The aim is to set the strain along [001] under uniaxial stress so that ThGa (Pnma) reaches a transverse strain of -0.18 %, to within 0.04 %. Calculations with PET-MAD-S 1.6 in UPET are used for this. Runs are only possible at -1.5, -0.75, +0.75 and +1.5 %.

We start at -0.75 %. The result is 0.21 %. So far the value is too high. Since a crystal that is stretched in one direction usually shrinks across it, the search moves to +1.5 %. The result is -0.34 %.

On a straight line through the last two results, the target lies at about +0.85 %. At +0.75 %, the nearest available setting, we get -0.16 %. The target is met, so the search finishes.

Here are all the runs from this section, listed in the order they were made.

| strain (%) | transverse strain (%) |
|---|---|
| -0.75 | 0.21 |
| 1.5 | -0.34 |
| 0.75 | -0.16 |